### Searching crystals that contain lanthanum for a given volume per atom

Using PET-OMAD-S in UPET 0.3.1, we calculate the volume per atom of 13 crystals that contain lanthanum one after the other until one reaches 24.2 Å³ within 0.4 Å³.

We know the mean atomic mass of all candidates in advance, as the table below shows.

```
candidate,mean atomic mass (u)
LaOF (R-3m),57.97
LaAuBiSb (Pmm2),166.66
LaAl2Ag (P4/nmm),75.19
LaCuTeO (P4/nmm),86.51
La3TeS2 (I4/mmm),101.41
La5Bi3 (P6_3/mcm),165.19
LaY2Se3 (Immm),92.27
LaTiSeO2 (P4/mmm),59.55
La2O3 (R-3),65.16
KLaTi2O6 (P4/mmm),36.97
LaIr2 (cubic Laves),174.45
LaYRu4Si4 (Cmmm),74.44
LaScP2 (P4/mmm),61.45
```

The choice of candidates draws on earlier results for crystals that contain lanthanum: within this group, a larger volume per atom mostly accompanies a higher mean atomic mass.

The first candidate is LaAuBiSb, and its volume per atom comes out as 26.1 Å³. This result is too high, so we turn to a crystal with a lower mean atomic mass: La3TeS2, whose mean atomic mass is 101.41 u. It gives 27.4 Å³. The rule of thumb fails for La3TeS2, whose result lies further from the target. The mean atomic mass therefore does not determine everything, and we carry on. Since the result exceeds the target, the next candidate has a lower mean atomic mass. We take LaAl2Ag (75.19 u) and find 20.7 Å³. From a linear estimate through the last two points, the target requires a mean atomic mass near 88.89 u. The nearest remaining candidate is LaCuTeO, at 86.51 u, which gives 19.6 Å³. Against the rule of thumb, the result for LaCuTeO moves away from the target. The mean atomic mass is thus only part of the picture, and we go on. We are below the target and move to LaY2Se3, whose mean atomic mass of 92.27 u is higher. This gives 24.4 Å³. The result meets the target of 24.2 Å³, so this crystal is the one sought.